### SiGe5N8 (Pm): matching a target strain normal to the plane by varying the biaxial strain in the (001) plane

We searched for the biaxial strain in the (001) plane that gave SiGe5N8 (Pm) a strain normal to the plane of -1.76 %, within 0.20 %. The calculations used PET-OMat-S in UPET. We could run the calculations at -3, -1.5, +1.5 and +3 % and at no other settings.

A first run at -3 % came out at 2.26 %. A crystal that is stretched in a plane usually gets thinner across it. The value so far was too high, so this fixed the side to search. We ran +1.5 % and obtained -1.11 %. A straight line through the last two runs reached the target at about +2.4 %. The nearest available setting was +3 %. It gave -2.25 %. The search ended without a match. +1.5 % and +3 % sat next to each other, and the target of -1.76 % lay between their results. Both missed the tolerance. +3 % was closer and gave -2.25 %. Straight-line interpolation placed the target near +2.4 %.